Goal: a mean nearest-neighbour distance of 3.005 Å for LaLuBiAs (R3m), within 0.003 Å, by choosing the biaxial strain in the (0001) plane. Method: PBEsol, run in VASP. Runs are available only at -1.5, 0, +1.5 and +3 %.

The first run, at 0 %, gives 2.970 Å.
So far the value is too low. We know that stretching a crystal usually moves its atoms apart. The search therefore moves to +1.5 %. The result is 2.988 Å.
Fitting a straight line to the last two runs gives about +2.9 %. So the next run is at +3 %. It gives 3.006 Å.
The target is reached at +3 %, with 3.006 Å. This took three runs.